Finding the biaxial strain in the (001) plane at which RbK3Te4Se (Imm2) reaches a chosen volume per atom

Using SIESTA 5.4.2 with PBE, several runs were made to find the biaxial strain in the (001) plane at which RbK3Te4Se (Imm2) has a volume per atom of 42.64 Å³, allowing a difference of 0.05 Å³. No settings other than -1.5, -1, -0.5 and 0 % can be used in the calculations.

Starting at -1.5 %, the calculated value is 42.02 Å³.
The current result is too low. From physics it is known that stretching a crystal usually gives it more volume. Following this, the next run used -0.5 % and gave 42.62 Å³.
This is within the tolerance of the target, so the search ends here.